Searching crystals that contain copper for a wanted Fermi velocity

Goal: find a crystal among 10 crystals that contain copper with a Fermi velocity of 2.6 ×10⁵ m/s ± 0.2 ×10⁵ m/s. Each candidate gets its own PBEsol run in VASP. Earlier calculations give the mean nearest-neighbour distance of every candidate, listed below.

| candidate | mean nearest-neighbour distance (Å) |
|---|---|
| Co3Cu (Pmmm) | 2.4200 |
| Al2CuIr (P4mm) | 2.5119 |
| TaCu (CsCl type) | 2.6698 |
| CuAgPdSn (Pmmm) | 2.7586 |
| Cu2PdSn (Heusler) | 2.6592 |
| Co3Cu (I4/mmm) | 2.4677 |
| CuPd2Sn (P4/mmm) | 2.7545 |
| TiCu2Pt (F-43m) | 2.5974 |
| Cu3Pt (R-3m) | 2.5348 |
| Cu3Bi (Fm-3m) | 2.7277 |

Among crystals that contain copper, a larger mean nearest-neighbour distance has mostly gone with a higher Fermi velocity in earlier results, so the search uses that as a guide. Starting with Cu3Bi, the calculated Fermi velocity is 7.8 ×10⁵ m/s. That's too high, so next is a crystal with a smaller mean nearest-neighbour distance: Al2CuIr, at 2.5119 Å. It gives 4.2 ×10⁵ m/s. The result is above the target, so the next candidate should have a smaller mean nearest-neighbour distance. Co3Cu (Pmmm) has 2.4200 Å and comes out at 2.7 ×10⁵ m/s. That is the one. Finished after three runs.